This brief seeks the biaxial strain in the (001) plane that brings the volume per atom of Nb6C5 (C2/m) to 12.3 Å³ within 0.1 Å³, using PBEsol in GPAW. The available settings are limited to -2.4, -1.2, 0, +1.2 and +2.4 %.

Starting at +1.2 % gives 12.1 Å³.

The value so far is too low. Since stretching a crystal usually gives it more volume, the next setting is +2.4 %, which gives 12.3 Å³. That is close enough to 12.3 Å³, and the search finishes here.